The longitudinal speed of sound of InP (zinc blende) depends on the share of In replaced by B, and PET-OMAD-S runs in UPET are used to find where it reaches 5.4 km/s, within 0.2 km/s. Only the settings 0, 25, 50, 75 and 100 % are supported for runs.

The search starts at 0 %, where the result is 4.7 km/s.

Only settings on one side of the first run remain, since that run sat at the end of the range and fell below the target. Running 25 % gives 5.3 km/s. The result matches the target 5.4 km/s within the tolerance, so no further runs are needed.